Searching crystals that contain cadmium for a crystal with a target volume per atom

Among 15 crystals that contain cadmium, I searched for one whose volume per atom is 22.388 Å³ to within 0.900 Å³. Each candidate was calculated separately with PET-MAD-S 1.6 in UPET 0.3.1. Known mean atomic mass of the candidates:

| candidate | mean atomic mass (u) |
|---|---|
| CdPb3Se4 (C2/m) | 131.2 |
| MgCd4Te5 (R3m) | 111.2 |
| CdAs (zinc blende) | 93.7 |
| Zn2CdHgS4 (Cm) | 71.5 |
| Cd3PbSeS3 (P3m1) | 89.9 |
| Sr3CdF8 (Pm-3m) | 43.9 |
| Cd5Pb3Te8 (Cm) | 137.8 |
| MgCdGe2O6 (R3) | 37.8 |
| Cd6Te5S (P-4m2) | 112.0 |
| Cd5Hg3Te8 (Cm) | 136.5 |
| CdAg2 (P6_3/mmc) | 109.4 |
| Zn3Cd2Se2S3 (R3m) | 67.5 |
| CdSO4 (Cmcm) | 34.7 |
| ZnCd2Br4F2 (P4/mmm) | 72.0 |
| Cd2BiCl (P-6m2) | 117.3 |

I guide the choice by a trend seen in earlier results for crystals that contain cadmium: those with a higher mean atomic mass mostly have a larger volume per atom.

I started with MgCd4Te5 and obtained 34.896 Å³.

The result is above the target. Next came Zn3Cd2Se2S3, with a lower mean atomic mass of 67.5 u, which gave 23.045 Å³.

With this result inside the tolerance, I have found the crystal, after two runs.